For ZnCd5Te6 (P31m), the biaxial strain in the (0001) plane giving a density of 5.560 g/cm³, to within 0.010 g/cm³, was sought through a series of calculations with r2SCAN in VASP. The runs were restricted to the following settings: -2, -1, 0, +1 and +2 %.

A first calculation at 0 % yielded 5.659 g/cm³. +2 % was tried next and gave 5.518 g/cm³. It had been chosen because the value was too high and because stretching a crystal usually lowers its density. The straight line through the two most recent results crossed the target near +1.4 %. At +1 %, the nearest available setting, the result was 5.589 g/cm³. The search ended without a matching setting. Between +1 % and +2 %, which were adjacent, the results bracketed 5.560 g/cm³ without either lying within the tolerance. The nearest value, 5.589 g/cm³, belonged to +1 %. A straight line through both results crossed 5.560 g/cm³ near +1.4 %.